### A target lattice thermal conductivity at 300 K among crystals of space group P-4m2

Calculations with PBEsol in VASP are used to find which of 11 crystals of space group P-4m2 has a lattice thermal conductivity at 300 K of 19.39 W/(m K). Candidates are taken one by one, and a deviation of up to 2.00 W/(m K) is accepted. Known values of the transverse speed of sound, from earlier calculations, are listed for each candidate below.

```
candidate  transverse speed of sound (km/s)
ZnCdSe2                                1.93
In3AsP2                                2.45
MgZnS2                                 2.81
GePbC2                                 3.30
Al4AsP3                                4.03
Al3AsP2                                3.92
GaInAs2                                2.41
Si3Ge                                  4.34
Ga4AsP3                                3.36
ZnSnAs2                                2.38
In4AsP3                                2.49
```

In crystals of space group P-4m2, as earlier results show, the lattice thermal conductivity at 300 K mostly rises with the transverse speed of sound: a higher transverse speed of sound goes with a higher lattice thermal conductivity at 300 K. This guides the search.

The first calculation, for Ga4AsP3, gives 40.99 W/(m K). That is too high, so the next candidate has a lower transverse speed of sound: In4AsP3, with 2.49 km/s. It gives 32.62 W/(m K). The value lies above the target, so the next candidate needs a lower transverse speed of sound. ZnCdSe2, with 1.93 km/s, gives 7.24 W/(m K). A straight line through the last two results puts the target at a transverse speed of sound of about 2.20 km/s. Of the remaining candidates, ZnSnAs2 comes nearest, with 2.38 km/s, and gives 18.46 W/(m K). This crystal is the one that was looked for, and the search ends after four runs.